**Progress on matching a set formation energy among crystals that contain molybdenum**

Our aim was to identify, among 14 crystals that contain molybdenum, a crystal with a formation energy of 0.231 eV/atom to within 0.040 eV/atom. Each candidate's formation energy was calculated in turn with MACE-MPA-0 in MACE. The table below gives the mean atomic mass of each candidate, which was known before the search began.

| candidate | mean atomic mass (u) |
|---|---|
| CrW3Mo2N6 (C2/m) | 73.3 |
| RuMoSi4 (Cmme) | 51.6 |
| WMoB4 (P-3m1) | 53.8 |
| Co3Ru2Mo (P3m1) | 79.1 |
| ZrMoSiN (R3m) | 57.3 |
| TaMoN2 (P4/mmm) | 76.2 |
| Nb3Mo4 (C2/m) | 94.6 |
| RuMo4 (I4/mmm) | 97.0 |
| Zr2HfMoN4 (Cm) | 64.1 |
| V3Mo (Cmcm) | 62.2 |
| Ti2WMoC2 (P3m1) | 66.6 |
| AlMo4S8 (F-43m) | 51.3 |
| VCrMo2N4 (P-6m2) | 43.9 |
| TiCo8Mo3 (P-4m2) | 67.3 |

The selection was guided by the trend seen earlier for crystals that contain molybdenum, in which a higher mean atomic mass mostly comes with a higher formation energy.

The first candidate was Ti2WMoC2, whose formation energy came out as −0.503 eV/atom.

The result was too low. We therefore chose a candidate with a higher mean atomic mass, Nb3Mo4 with 94.6 u, and obtained −0.104 eV/atom.

As that fell short of the target, RuMo4 followed, a crystal with a higher mean atomic mass (97.0 u), and it gave 0.210 eV/atom.

This is the crystal that was sought, so the search ended here after three runs.